For Si6Ge7Sn (R3), the biaxial strain in the (0001) plane giving a volume per atom of 22.528 Å³ (within 0.060 Å³) is determined by a series of PBEsol runs in GPAW. No settings other than -1.6, -0.8, 0, +0.8 and +1.6 % were considered in the runs.

At 0 %, the first run yields 22.281 Å³.

So far the value is too low. +0.8 % is tried next, since stretching a crystal usually gives it more volume. It gives 22.561 Å³. The target of 22.528 Å³ is met within the tolerance, and the search is stopped.